The task is to find, among 10 crystals of space group I-4m2, one with a longitudinal speed of sound of 6.42 km/s, give or take 0.10 km/s. Each candidate is calculated in turn with PET-OMAD-S in UPET. Each candidate comes with a known mean atomic mass:

```
candidate,mean atomic mass (u)
Zn8Te4SeS3,75.5
In2AgAsSe2,95.1
Al5AsP4,33.4
Al2InSbN2,53.1
Hg5Se4S,135.1
TiMoN,52.6
SiGe5,65.2
Ga3AsN2,52.0
AlIn2SbP2,73.4
LuYP2O8,37.8
```

Among crystals of space group I-4m2, a higher mean atomic mass usually goes with a lower longitudinal speed of sound. The search uses this as a guide.

The first candidate is AlIn2SbP2. Its longitudinal speed of sound comes out at 4.39 km/s. This is below the target. A candidate with a lower mean atomic mass should help, and Al5AsP4 has one, at 33.4 u. Its result is 7.13 km/s. Drawing a straight line through the last two results suggests a mean atomic mass of about 43.8 u. Next is LuYP2O8, which comes nearest with 37.8 u. It returns 6.59 km/s. The result is too high. The next pick is Ga3AsN2, with a higher mean atomic mass of 52.0 u. It returns 5.69 km/s. The search ends here without a match. Judging by the results so far and the rule that guided the search, the wanted crystal should have a mean atomic mass between 37.8 u and 52.0 u. None of the untried candidates falls in that range. The closest result came from LuYP2O8, with 6.59 km/s.